We look for the biaxial strain in the (0001) plane that gives CdHgS2 (R3m) a density of 6.077 g/cm³, within 0.020 g/cm³, using PBE calculations in VASP 6.6.1. For this exercise, the available settings are limited to -2.4, -1.2, 0, +1.2 and +2.4 %.

A first calculation at 0 % yields 5.896 g/cm³.

So far the result is too low, and it is known that stretching a crystal usually lowers its density. The search therefore continues with -2.4 % and obtains 6.065 g/cm³.

With this, the result is within the tolerance and we stop after two runs.